The runs below search for the pressure that gives ScAgF4 (P4/mmm) a lattice parameter c of 6.32 Å, allowing 0.03 Å either way. They were done with PET-OMat-S in UPET. Within this data set, results can only be looked up at 0, 4, 8 and 16 GPa.

The first setting tried is 0 GPa, and the result is 6.68 Å. So far the value is too high. It is known that pressure usually shortens the lattice parameters. This points to 4 GPa as the next setting, and the run there gives 6.46 Å. Following a straight line through the two most recent runs, the target would be met at roughly 6.5 GPa. At 8 GPa, the nearest setting, the result is 6.31 Å. This meets the target of 6.32 Å within the tolerance. The search took three runs in total.